Calculations with PBEsol in GPAW 26.7.0 locate the pressure that brings the volume per atom of RbNaLi2Cl6 (Pmm2) to 21.0 Å³, within 0.2 Å³. The runs are restricted to 0, 1.5, 3 and 4.5 GPa.

Run one, at 4.5 GPa, gives 19.6 Å³. The result is too low, and because pressure lowers the volume per atom, the correction points toward 1.5 GPa. The run there gives 21.8 Å³. A linear estimate places the target at about 2.6 GPa. The run at the nearest setting, 3 GPa, yields 20.6 Å³. The target of 21.0 Å³ falls between the results of the neighbouring settings 1.5 GPa and 3 GPa, and the search ends without a setting that meets it. Linear interpolation suggests about 2.5 GPa. Of the two, 3 GPa is closer, with 20.6 Å³.